Search among crystals of space group I-4 for a specified band gap

Among 12 crystals of space group I-4, a crystal with a band gap of 1.375 eV ± 0.100 eV is sought. Candidates are calculated one after another using VASP 6.6.1 at the r2SCAN level. Earlier calculations provide the mean nearest-neighbour distance for every candidate, as shown below.

\begin{tabular}{lr}
\hline
candidate & mean nearest-neighbour distance (Å) \\
\hline
Si9C & 2.134 \\
MgHg4Te4Se & 2.745 \\
Sn9C & 2.527 \\
GeSnO4 & 1.783 \\
CdCuAgSiTe4 & 2.620 \\
ZnCuAgSiSe4 & 2.381 \\
ZnCdPb2As4 & 2.559 \\
In4Sb2AsP & 2.652 \\
ZnAgAsO4 & 1.835 \\
TiSiO4 & 1.649 \\
GaInCdSiAs4 & 2.447 \\
AlIn2AsN4 & 2.002 \\
\hline
\end{tabular}

The choice of candidates is guided by earlier results for crystals of space group I-4, in which a larger mean nearest-neighbour distance mostly goes with a smaller band gap.

The search begins with GaInCdSiAs4, giving 0.705 eV. Being below the target, the result points to a smaller mean nearest-neighbour distance. For ZnCuAgSiSe4 (mean nearest-neighbour distance 2.381 Å), the calculation gave 0.715 eV. To bring the value up, the next pick had a smaller mean nearest-neighbour distance. It was Si9C, whose mean nearest-neighbour distance was 2.134 Å, and the result was 0.973 eV. Joining the last two results by a straight line, the target corresponds to a mean nearest-neighbour distance of approximately 1.749 Å. The calculation for GeSnO4, the nearest remaining candidate at 1.783 Å, gave 3.428 eV. A straight line through the last two results put the target at a mean nearest-neighbour distance of about 2.077 Å. Of the remaining candidates, AlIn2AsN4 came nearest (2.002 Å) and gave 0.501 eV. A linear estimate from the last two points places the target near a mean nearest-neighbour distance of 1.937 Å. The closest remaining candidate is ZnAgAsO4, at 1.835 Å, which yielded 1.387 eV. This is within the tolerance of the target, so this crystal is the one sought, and the search was ended after six runs.